## Tuning the minimum direct gap of ZrHf2TiO8 (Pmm2) through the pressure

The minimum direct gap of ZrHf2TiO8 (Pmm2) is to be brought to 2.33 eV, within 0.01 eV, by choice of the pressure. Runs at several settings are calculated with optB88-vdW in SIESTA. The crystal structures had been relaxed with PBE before these calculations. The runs are restricted to 0, 5, 10 and 15 GPa.

At 0 GPa, a value of 2.31 eV is found in the first run.

Too low a value was returned by the first run, made at an extreme setting. This left settings on a single side, of which 5 GPa was taken next. It gave 2.33 eV. The result lies close enough to the target, and no further runs are needed. In total, two runs were made.